The goal is to find the biaxial strain in the (0001) plane at which the band gap for TiCd2SnO6 (R3) comes to 2.190 eV, within 0.010 eV. I ran PBEsol calculations in VASP at several settings. Runs are limited to -2, -1, 0, +1 and +2 %, and no other settings are available.

I started at +2 % and got 1.984 eV. That first value was too low, and because it came from the setting at the edge of the range, there's just one direction left to try. +1 % came next and gave 2.065 eV.

From the last two runs, a linear estimate gives about -0.5 %. The next run is at -1 %, the closest setting available, and it gives 2.187 eV. Good enough, as it's inside the tolerance, and the search ends there.